The search covers 8 crystals of space group C2/m, and ends when a candidate with a minimum direct gap of 1.4 eV, within 0.1 eV, is found. Each HSE06 calculation is done in the unnamed plane-wave code. Before these calculations, the structures had been relaxed using rVV10. Each candidate's mean atomic mass is available beforehand and is given in the table.

| candidate | mean atomic mass (u) |
|---|---|
| AlBN2 | 16.5 |
| GeP | 51.8 |
| WMoTe3S | 115.8 |
| InBN2 | 38.4 |
| BSbN2 | 40.1 |
| SiP | 29.5 |
| AlB3N4 | 14.4 |
| GeSnBi4S8 | 91.7 |

In earlier results for crystals of space group C2/m, those with a higher mean atomic mass have mostly had a smaller minimum direct gap. This trend, which holds for crystals of space group C2/m, is used to guide the choice. The first candidate is GeSnBi4S8, with a minimum direct gap of 1.1 eV. As the result is too low, the search moves to a lower mean atomic mass, choosing BSbN2 (40.1 u). This gives 1.4 eV. With this result the crystal sought has been found, and the search ends.